### Selection from crystals of space group Pm by longitudinal speed of sound

Among 12 crystals of space group Pm, a longitudinal speed of sound of 2.6 km/s (tolerance 0.2 km/s) is sought. Each candidate is calculated in turn with MACE-MPA-0+D3(BJ) using MACE 0.3.16. The mean nearest-neighbour distance of each candidate is known from previous calculations:

\begin{tabular}{lr}
\hline
candidate & mean nearest-neighbour distance (Å) \\
\hline
HfSiGeSnO8 & 1.91 \\
ZnGa6SiN8 & 1.89 \\
ZnCd4HgS6 & 2.47 \\
Al2Ga5InSb2P6 & 2.40 \\
CsRb3As4O8 & 2.06 \\
LiScNbAlO6 & 1.89 \\
Zr3HfO8 & 2.11 \\
Si3Ge2SnN8 & 1.78 \\
Al4GaIn5P10 & 2.41 \\
Cs3RbAs4O8 & 2.07 \\
In3SbAs2 & 2.68 \\
Bi4Se3SCl4 & 2.82 \\
\hline
\end{tabular}

The choice follows a trend seen in earlier results for crystals of space group Pm: where the mean nearest-neighbour distance is larger, the longitudinal speed of sound is mostly lower. First calculated: ZnCd4HgS6, at 3.9 km/s. This is too high, so the next candidate has a larger mean nearest-neighbour distance: In3SbAs2, with 2.68 Å. It gives 3.6 km/s. The result exceeds the target. Next is a crystal with a larger mean nearest-neighbour distance, Bi4Se3SCl4 (2.82 Å), which gives 2.5 km/s. It matches the target of 2.6 km/s. Search complete after three runs.